Finding a crystal with a given density of states near the Fermi level among films with (010) faces

The question was which of 14 films with (010) faces came to a density of states near the Fermi level of 0.181 states/eV per atom, within 0.030 states/eV per atom. Candidates were calculated one after the other with rev-vdW-DF2 in CP2K.

The mean nearest-neighbour distance of each candidate was already known from earlier calculations:

| candidate | crystal structure | film | mean nearest-neighbour distance (Å) |
|---|---|---|---|
| NiSi2P3(010) | – | 11 Å, P at the surface | 2.2468 |
| Pt2SiGe(010) | Pmc2_1 | 12.0 Å | 2.4230 |
| Ti5Co2Ni3(010) | – | 10 Å, Co at the surface | 2.4253 |
| Ge3Pb3S2O10(010) | – | 10 Å, S at the surface | 2.0307 |
| HfTiN2(010) | Pmmn | 8.8 Å | 2.1147 |
| PdSn(010) | Pnma | 7.9 Å | 2.7073 |
| ZrTi2N3(010) | Immm | 8.8 Å | 2.0937 |
| WMo(010) | Cmmm | 11.1 Å | 2.6810 |
| NiSi2AsP2(010) | – | 11 Å, As at the surface | 2.2856 |
| TaNb2VRu4(010) | – | 12 Å, V at the surface | 2.5815 |
| Ti5Ni3Pd2(010) | – | 10 Å, Pd at the surface | 2.4866 |
| NiSi2SbP2(010) | – | 11 Å, Sb at the surface | 2.3319 |
| TiNi(010) | – | 10 Å, Ni at the surface | 2.4557 |
| Ti2SiGe(010) | – | 7 Å, Ge at the surface | 2.6423 |

Among films with (010) faces, a larger mean nearest-neighbour distance had mostly gone with a higher density of states near the Fermi level in earlier results. The search was steered by this. Run 1 was on Pt2SiGe(010). The density of states near the Fermi level came to 0.486 states/eV per atom. The last result was above the target. Next was NiSi2P3(010), chosen for its smaller mean nearest-neighbour distance of 2.2468 Å, and it gave 0.415 states/eV per atom. Too high, so a crystal with a smaller mean nearest-neighbour distance was taken next: HfTiN2(010) (mean nearest-neighbour distance 2.1147 Å). It gave 0.442 states/eV per atom. The run on HfTiN2(010) did not follow the rule of thumb and took the result away from the target. Other factors besides the mean nearest-neighbour distance were at work. The search went on. Result too high. Moved to a smaller mean nearest-neighbour distance with Ge3Pb3S2O10(010) (2.0307 Å): 0.200 states/eV per atom. That matched the target of 0.181 states/eV per atom within the tolerance, and the search among crystals stopped here.